### Tuning the minimum direct gap of LiCuCl2 (R-3m) by pressure

For LiCuCl2 (R-3m), the question was at which pressure its minimum direct gap would equal 1.982 eV, to within 0.040 eV. Runs with PW91 in GPAW were made to answer it. The calculations were restricted to the settings 0, 3, 6, 9 and 12 GPa, and no other values were accessible.

The first value obtained, at 3 GPa, was 2.285 eV. The value was too high. Since one run alone did not show which way to go, a second run followed at 9 GPa, giving 2.744 eV. A straight line through the last two runs reached the target at about -1.0 GPa. The nearest available setting was 0 GPa, which gave 1.986 eV. The result lay within the tolerance of the target, so the search for 1.982 eV was complete after three runs.